# Defect formation energy across oxygen vacancies in crystals that contain oxygen: locating a match

Task: among 11 oxygen vacancies in crystals that contain oxygen, find one with a defect formation energy of 2.62 eV, within 0.20 eV. The defect formation energy is calculated one candidate at a time with PBE+D3(BJ) in the unnamed code. Candidates and their outward shift of the neighbours, from earlier calculations:

| candidate | crystal structure | defect | mean outward shift of neighbours (Å) |
|---|---|---|---|
| ZnSn3O4 | Pmm2 | O vacancy (next to 4 Sn), cell of 31 atoms | −0.06 |
| MgSn5O6 | Cm | O vacancy (site 2 of 3), cell of 35 atoms | −0.03 |
| CuSn3O4 | Pmm2 | O vacancy (next to 2 Cu and 2 Sn), cell of 31 atoms | −0.04 |
| NbI2O | C2 | O vacancy, cell of 31 atoms | 0.20 |
| SnO | P4/nmm | O vacancy, +1.2% biaxial strain in the (001) plane, cell of 31 atoms | −0.04 |
| SnPbO3 | Cmcm | O vacancy (site 2 of 2), cell of 29 atoms | 0.00 |
| Te6Br2O11 | Cmcm | O vacancy (site 1 of 4), cell of 37 atoms | −0.15 |
| NbWO4 | P-6m2 | O vacancy (next to 3 W), cell of 23 atoms | −0.01 |
| MgSnO2 | Pm | O vacancy (site 4 of 6), cell of 23 atoms | 0.03 |
| Bi2SeO5 | Aem2 | O vacancy (site 4 of 6), cell of 31 atoms | −0.17 |
| NiO2 | P-3m1 | O vacancy, cell of 26 atoms | −0.01 |

Earlier results for oxygen vacancies in crystals that contain oxygen show that a larger outward shift of the neighbours mostly goes with a higher defect formation energy. This guides the choice. Starting with the O vacancy in SnPbO3 gives 3.73 eV. To bring the value down, the next candidate has a smaller outward shift of the neighbours: the O vacancy in ZnSn3O4 (−0.06 Å). It returns 3.98 eV. The result for the O vacancy in ZnSn3O4 moved away from the target, against the rule of thumb. Outward shift of the neighbours is not all that counts. To bring the value down, the next candidate has a smaller outward shift of the neighbours: the O vacancy in Te6Br2O11 (−0.15 Å). It returns 2.60 eV. Done in three runs: this crystal is the one that was looked for.